There are 13 crystals of space group R3 to choose from. We want one whose minimum direct gap is 4.1 eV, to within 0.1 eV. The minimum direct gap is calculated for each candidate in turn, with CP2K at the PBE+D3 level. Earlier calculations cover the formation energy of each candidate. The values are collected in this table.

| candidate | formation energy (eV/atom) |
|---|---|
| ZnSnBr6 | -0.926 |
| Si3Ge3N8 | -0.539 |
| MgZnSn2O6 | -1.728 |
| Ba3Mg2ZnB3O9F3 | -2.835 |
| AlGaIn2O6 | -1.971 |
| ZnCdSn2O6 | -1.399 |
| AlGa3O6 | -2.163 |
| Ba3Mg2CdB3O9F3 | -2.797 |
| AlGaIn2S6 | -0.804 |
| SnPbBr6 | -0.958 |
| Ba3CaMg2B3O9F3 | -2.988 |
| SnPbCl6 | -1.104 |
| Si3Pb3N8 | 0.201 |

Among crystals of space group R3, a higher formation energy mostly goes with a smaller minimum direct gap. This comes from earlier results. It helps us pick the next candidate. The search begins with AlGa3O6, which gives 3.2 eV. This is too low. So we pick a crystal with a lower formation energy: Ba3Mg2ZnB3O9F3, at -2.835 eV/atom. It gives 4.1 eV. This crystal matches the target within the tolerance. The search is done.